The question in this part is which of 10 crystals that contain arsenic has a maximum atomic spin moment of 1.268 μB, within 0.060 μB, where the maximum atomic spin moment is calculated for one candidate at a time with LAK in VASP 6.6.1. All calculations were done on structures that had previously been relaxed with PBE. The following table summarises the density of states near the Fermi level of each candidate as known from earlier calculations.

\begin{tabular}{lrr}
\hline
candidate & structure & DOS within 0.2 eV of the Fermi level (states/eV per atom) \\
\hline
Mn2AsP & Pmc2\_1 & 0.6 \\
Mn2NiAuAs2 & R3m & 0.2 \\
MnFeAs2O6 & Cm & 0.2 \\
LiFeAs & P4/nmm & 0.5 \\
Mn2As & P-62m & 0.4 \\
La2AlCo2As & P4mm & 0.7 \\
MnCoAs2 & Pmn2\_1 & 0.3 \\
MnPdAs & P-62m & 0.3 \\
MnAs & NiAs type & 0.4 \\
Mn2AlAs & P2\_1 & 0.5 \\
\hline
\end{tabular}

Previous results for crystals that contain arsenic reveal a tendency for a higher density of states near the Fermi level to accompany a smaller maximum atomic spin moment, and the candidates were chosen with this in mind.

I started with MnAs, and its maximum atomic spin moment comes out as 3.641 μB.

The result is too high, which points to a higher density of states near the Fermi level. The next candidate is therefore La2AlCo2As, with a density of states near the Fermi level of 0.7 states/eV per atom, and it gives 1.262 μB.

This value is sufficiently close to the target, so this crystal is the one the search was aiming for.